Tuning the density of InAlN2 (R3m) by pressure

At which pressure does the density of InAlN2 (R3m) equal 5.38 g/cm³, within 0.01 g/cm³? The question is answered by PET-OMat-S calculations in UPET 0.3.1. The admissible settings for a run are limited to 0, 1.5, 3 and 6 GPa.

The initial run is made at 0 GPa and gives 5.32 g/cm³. At this stage the result was too low. It is known that pressure raises the density. Accordingly, the search moved to 1.5 GPa, where the calculated value was 5.38 g/cm³. This result lies within the tolerance, and the search ended.